This entry records a search for the shear strain between [001] and [110] at which CaTl (CsCl type) has a maximum zone-centre phonon frequency without LO shift of 127.15 cm⁻¹, to within 0.50 cm⁻¹. All runs use PBE in the unnamed code. Calculations could be carried out only at the following settings: 0, +1.12, +2.25 and +3.38 %.

At 0 %, the result was 123.82 cm⁻¹.

Because the first run was made at the extreme setting and its result was too low, the search can proceed in one direction only. The run at +1.12 % followed and gave 127.03 cm⁻¹. This meets the target of 127.15 cm⁻¹: at +1.12 %, the result is 127.03 cm⁻¹. The search took two runs.